The biaxial strain in the (10-10) plane at which the mean nearest-neighbour distance of MgCo6Ge6 (P6/mmm) comes to 2.425 Å, within 0.001 Å, is sought. Calculations were performed with PBEsol in VASP 6.6.1. No settings other than -0.5, 0, +0.5 and +1 % were considered in the calculations.

The search is started at 0 %, where 2.417 Å is obtained. The next run used +1 %, which gave 2.434 Å. This setting was chosen on the side indicated by physics, since stretching a crystal usually moves its atoms apart and the preceding value was too low. The target is estimated at about +0.47 % by a straight line through the two latest runs. The nearest setting that can be used is +0.5 %, and it gives 2.425 Å. The target 2.425 Å is thereby reached within the tolerance, and no further runs were made.